At which pressure does the density of HgI (I4/mmm) reach 7.6 g/cm³, within 0.1 g/cm³? I answered this with rev-vdW-DF2 calculations in Quantum ESPRESSO. The only settings available for runs are 0, 0.5, 1 and 2 GPa.

Starting at 1 GPa, I get 8.1 g/cm³. The result so far is too high. Since pressure raises the density, I moved to 0 GPa, which gives 7.6 g/cm³. That meets the target: 0 GPa, with 7.6 g/cm³, after two runs.